At which thickness of a film with (110) faces does the band gap of Si2N2O (Cmc2_1) come to 5.189 eV, within 0.010 eV? Calculations with HSE06@PBE in GPAW 26.7.0 are used to answer this. The calculations use geometries relaxed earlier with PBE. No runs can be made at settings other than 4.7, 9.4, 14.2 and 18.9 Å.

The search begins at 9.4 Å, which gives 5.075 eV. This is below the target, and one run does not show which direction raises it, so a second run is made at 4.7 Å. It gives 4.776 eV.

The last step went the wrong way, so the next run is at 14.2 Å, on the other side. It gives 5.184 eV. The result lies close enough to the target of 5.189 eV, so no further run is needed.